## Searching crystals of space group R3m for a target longitudinal speed of sound

This section looks for a crystal among 15 crystals of space group R3m whose longitudinal speed of sound is 5.27 km/s, within 0.20 km/s. Candidates are calculated one after another with PET-OMat-S in UPET. Earlier calculations give the mean nearest-neighbour distance for every candidate, as listed here.

| candidate | mean nearest-neighbour distance (Å) |
|---|---|
| Mg3Hg2Se3S2 | 2.561 |
| LuYZn17 | 2.626 |
| ZrWSiN | 2.292 |
| Si4SnC5 | 1.910 |
| Ge5Sn2C | 2.379 |
| HgZnTe2 | 2.733 |
| Ga2Cu2Pt | 2.616 |
| In4BSb5 | 2.697 |
| ZnAl4As4Se | 2.460 |
| B5Sb3As2 | 2.167 |
| Al4GaN5 | 1.909 |
| Al3InSb3As | 2.620 |
| V2NiPtSi2 | 2.384 |
| ZrHf2N2 | 2.276 |
| Zr2Ti5C3N4 | 2.178 |

For crystals of space group R3m, earlier results suggest that the longitudinal speed of sound is mostly lower where the mean nearest-neighbour distance is larger. Candidates are chosen with this in mind.

First in line is B5Sb3As2, with a longitudinal speed of sound of 6.29 km/s.

With the result too high, ZrWSiN follows, having a larger mean nearest-neighbour distance of 2.292 Å. It gives 4.59 km/s.

Following a straight line through the previous two results, a mean nearest-neighbour distance of about 2.242 Å should hit the target. The candidate nearest to that is ZrHf2N2 (2.276 Å), giving 5.43 km/s.

That makes it the crystal sought, and the search stops after three runs.